Our task is to find the biaxial strain in the (11-20) plane that brings the density of CdSe (wurtzite) to 5.57 g/cm³, within 0.01 g/cm³. Each trial is a calculation with PBEsol, run in the unnamed code. Runs can only be made at -1.6, -0.8, 0, +0.8 and +1.6 %.

Our first run is at 0 %. It yields 5.65 g/cm³. Here the result is too high. Since stretching a crystal usually lowers its density, we can tell where to look rather than guess. The next run uses +0.8 %, and it yields 5.61 g/cm³. Drawing a straight line through the last two results, we expect the target near +1.60 %. We run at +1.6 %, the closest setting available, and obtain 5.57 g/cm³. This meets the target of 5.57 g/cm³ within the tolerance. The search took three runs.

For reference, all of these runs are collected in the table that follows. They appear in the order in which they were carried out.

| strain (%) | density (g/cm³) |
|---|---|
| 0 | 5.65 |
| 0.8 | 5.61 |
| 1.6 | 5.57 |